The task: find, among 9 crystals that contain antimony, a crystal whose volume per atom comes within 0.700 Å³ of 32.013 Å³. VASP 6.6.1 computes one candidate after the other with PBEsol.

Below, each candidate appears with its known mean atomic mass.

| candidate | structure | mean atomic mass (u) |
|---|---|---|
| Mg5Co9Sb7 | P-6 | 71.6 |
| TaPb2SbO6 | Amm2 | 81.3 |
| BaSbBr | Fdd2 | 113.0 |
| Bi2Sb2Te5Se | Cm | 137.8 |
| LaSb | rock salt | 130.3 |
| Ni4Sb3S5 | R3 | 63.4 |
| Sb2O3 | P-3m1 | 58.3 |
| AlIn2Sb2N | P3m1 | 85.7 |
| Ga2In2Sb3P | Amm2 | 95.7 |

The search draws on a trend in earlier results for crystals that contain antimony. Those with a higher mean atomic mass mostly show a larger volume per atom. We begin with TaPb2SbO6, which gives 15.377 Å³. That is too low, so we pick a crystal with a higher mean atomic mass: Bi2Sb2Te5Se, with 137.8 u. It gives 31.863 Å³. That matches the target of 32.013 Å³, and the search ends after two runs.